Electron affinity across a set of films with (10-10) faces

Using LDA in GPAW, the electron affinity of 13 films with (10-10) faces is calculated one candidate at a time until one lies within 0.09 eV of 4.68 eV. Before these calculations, all structures had been relaxed with r2SCAN. Earlier calculations give the band gap for every candidate, as shown in the following table.

```
candidate         crystal structure              film  band gap (eV)
InN(10-10)                 wurtzite            12.2 Å          0.200
Al2GaB3N6(10-10)               P31m            12.8 Å          2.575
ZnSe(10-10)                wurtzite             7.0 Å          1.743
KSnAs(10-10)                 P6_3mc             3.6 Å          0.673
MgZnO2(10-10)                  R-3m             5.2 Å          0.604
BP(10-10)                  wurtzite            13.8 Å          0.440
Ge(10-10)                  P6_3/mmc  10.4 Å, H-capped          0.662
SiC(10-10)                 wurtzite   8.0 Å, H-capped          2.846
AlP(10-10)                 wurtzite            10.0 Å          1.786
ScAl2GaO6(10-10)              P-3m1            10.9 Å          2.406
HgSe(10-10)                  P3_121            13.5 Å          1.041
ZrHfC2(10-10)                  R-3m             3.8 Å          0.279
SiO2(10-10)                     R32             4.6 Å          4.014
```

Since earlier results for films with (10-10) faces mostly pair a larger band gap with a smaller electron affinity, the candidates are chosen accordingly.

The search begins with AlP(10-10). Its electron affinity is 3.96 eV. This lies below the target. With its smaller band gap of 0.673 eV, KSnAs(10-10) is calculated next and gives 3.74 eV. The result for KSnAs(10-10) moved away from the target, against the rule of thumb, so the band gap is not all that counts. The search continues. Being below the target, this calls for a smaller band gap. InN(10-10), at 0.200 eV, gives 5.26 eV. A linear estimate from the last two results places the target near a band gap of 0.380 eV. The closest remaining candidate is BP(10-10), at 0.440 eV, with 4.71 eV. The crystal matches the target value 4.68 eV within the tolerance, which ends the search.